For Si3C (R3m), the pressure giving a mean nearest-neighbour distance of 1.946 Å, with a tolerance of 0.004 Å, was searched for. The calculations were carried out at the PBE level using the unnamed plane-wave code. No runs can be carried out except at 0, 5, 10, 15 and 20 GPa.

A first calculation was made at 0 GPa, yielding 2.031 Å. A value that is too high has been obtained up to this point. Since pressure usually brings the atoms closer together, the setting 5 GPa is selected next, and the result is 2.003 Å.

Drawing a straight line through the last two points yields about 15.2 GPa for the target. The next run was therefore performed at 15 GPa, giving 1.966 Å. A straight line through the last two runs reaches the target at about 20.4 GPa. The nearest available setting, 20 GPa, was used next and gave 1.948 Å. The target is reached at 20 GPa, with 1.948 Å. The search was thus completed after four runs.